## Adjusting biaxial strain in the (001) plane to set the minimum direct gap of Y2ScInN4 (P2/m)

Target: a minimum direct gap of 0.64 eV (tolerance 0.01 eV) for Y2ScInN4 (P2/m), adjusted through the biaxial strain in the (001) plane. Method: LDA, SIESTA. Calculations are available only at -2.4, -1.6, -0.8 and 0 %.

The first run, at -2.4 %, gives 0.52 eV. An end setting was used first and its value is too low. Only one side is left to search, and -0.8 % comes next, with 0.61 eV. A linear estimate based on the last two runs gives about -0.27 %. Of the available settings, 0 % is closest. It yields 0.64 eV. The result agrees with the target of 0.64 eV within the tolerance, so no further runs were made.